At which biaxial strain in the (0001) plane does the Fermi velocity of VGe2Sb (R3m) reach 2.454 ×10⁵ m/s, within 0.009 ×10⁵ m/s? To answer this, we ran PBEsol calculations in VASP. Runs exist for 0, +1.2, +2.4 and +3.6 % and for no other settings.

The search begins at 0 %, with a result of 2.506 ×10⁵ m/s. An extreme setting was tried first. The value there is too high. Only one direction is left open. Setting +2.4 % is run next. It yields 2.405 ×10⁵ m/s. A straight line through the last two runs reaches the target at about +1.2 %. The nearest available setting is +1.2 %, which gives 2.455 ×10⁵ m/s. That counts as a match for the target, and the search ends here after three runs.